A search through crystals with the rock-salt structure for a given lattice parameter a

There are 8 crystals with the rock-salt structure to choose from. We look for one with a lattice parameter a of 5.8515 Å, within 0.0500 Å. The lattice parameter a is calculated with SevenNet-l3i5+D3(BJ) in SevenNet, one candidate at a time.

The following table gives the known mean atomic mass of every candidate.

| candidate | mean atomic mass (u) |
|---|---|
| RbBr | 82.7 |
| SrO | 51.8 |
| CaS | 36.1 |
| CdS | 72.2 |
| BaS | 84.7 |
| SrS | 59.8 |
| KF | 29.0 |
| NaF | 21.0 |

The choice is guided by earlier results for crystals with the rock-salt structure. In those, the mean atomic mass and the lattice parameter a mostly increase together. A higher mean atomic mass therefore points to a larger lattice parameter a.

1. First comes NaF. The calculated lattice parameter a is 4.6236 Å.
2. We are below the target. Next is SrS, with a higher mean atomic mass of 59.8 u. Its result is 5.9894 Å.
3. By a straight line through the last two results, we need a mean atomic mass of about 55.9 u. SrO has 51.8 u, the nearest value left. Its result is 5.1595 Å.

Look at the range of mean atomic mass that the search points to. It runs from 51.8 u to 59.8 u. This range follows from the results so far and from the rule that guided the search. None of the remaining candidates lies in it. Of all crystals tried in the three runs, SrS came nearest, at 5.9894 Å. So the search ends without finding the wanted crystal.